## Finding the biaxial strain in the (10-10) plane that gives Te (P3_221) a chosen strain normal to the plane

We want to know at which biaxial strain in the (10-10) plane the strain normal to the plane of Te (P3_221) comes to 1.1 %, allowing a deviation of 0.2 %. Calculations with PBE+D3(BJ) in VASP give the answer. You may choose only among -2, -1, +1 and +2 %, since no other settings can be run.

As a starting point, we take +1 %. The result is -1.2 %.
To correct a value that is too low, we use the fact that a crystal that is stretched in a plane usually gets thinner across it. This leads to -2 %, and the run gives 2.6 %.
Following a straight line through the last two points, the target should lie near -0.8 %. So the next run is at -1 %, the closest setting, and gives 1.2 %.
Since this is close enough to 1.1 %, the search is complete.